Our goal: tune the pressure until the minimum direct gap of SnPbSeS (Amm2) comes to 0.90 eV, to within 0.01 eV. Each run is an r2SCAN calculation done in VASP. The settings we can run are 0, 2, 4 and 6 GPa, and those are the only ones available to us.

We begin at 0 GPa, which gives 1.11 eV. Starting at the edge of the available settings gave a value above what we want. Nothing lies past that edge, so the search can only continue inward, with 4 GPa. That run gives 0.90 eV. This is close enough to 0.90 eV, and we can stop after two runs.